Pressure required for a target maximum zone-centre phonon frequency without LO shift in Sr2TiSnO6 (P4/mmm)

Task: find the pressure at which the maximum zone-centre phonon frequency without LO shift of Sr2TiSnO6 (P4/mmm) reaches 817.40 cm⁻¹, within 3.00 cm⁻¹. Calculations with PBEsol in VASP answer this. The answer must come from runs at 0, 3, 6 and 9 GPa, since these are the only settings that can be computed.

Run 1 is at 0 GPa: 796.48 cm⁻¹. The opening run at the end of the available range fell short of the target. With one side excluded, 6 GPa is tried next. It gives 838.95 cm⁻¹. From a straight line through the last two points, the target lies near 3.0 GPa. At 3 GPa, the nearest setting, the result is 818.28 cm⁻¹. The result lies within the tolerance, and no further runs are needed.